For TiAl3 (I4/mmm), the aim was to find the strain along [110] under uniaxial stress at which the uniaxial stress reaches -5.21 GPa, to within 0.50 GPa. The calculations were made with PBE in SIESTA. As it stands, we can compute results at -2, -1, +1 and +2 % and at no other settings.

At +1 %, the first calculation gave 2.45 GPa.

It is known that more stretching needs more tensile stress. As the value was too high, the next run used -2 %, and the result was -5.54 GPa.

As this is within the tolerance, no further runs were needed. The search took two runs in total.